Search over pressure for Ni3PdSi3Ge (Pm), target density 7.13 g/cm³ within 0.03 g/cm³, using PBE in CP2K. Choice of setting is restricted to 0, 4, 8, 12 and 16 GPa.

The first setting, 0 GPa, gives 6.79 g/cm³. So far the value is too low. It is known that pressure raises the density, so the next run uses 4 GPa and gives 6.96 g/cm³. A straight line through the last two runs reaches the target near 8.0 GPa. The nearest available setting is 8 GPa, which gives 7.12 g/cm³. This is within tolerance, and the search ends after three runs.

The table lists each run in sequence.

```
pressure (GPa),density (g/cm³)
0,6.79
4,6.96
8,7.12
```